Using r2SCAN in the unnamed code, I vary the shear strain between [100] and [010] until the band gap of Ta2O5 (Cmmm) is 2.68 eV to within 0.01 eV. My runs have to be done at one of 0, +1.8, +3.6 and +5.4 %.

First setting tried: +5.4 %. Result: 2.80 eV. My starting point was already at the end of the range, and the result there was too high. That leaves only one direction to go, so the next run was +3.6 %, which gave 2.75 eV.

By a straight line through the last two results, the target lies at about +1.1 %. I ran the nearest setting, +1.8 %, and got 2.70 eV. Closer, but not there yet. Going further in the same direction, 0 % gives 2.68 eV. That matches 2.68 eV within tolerance. Done.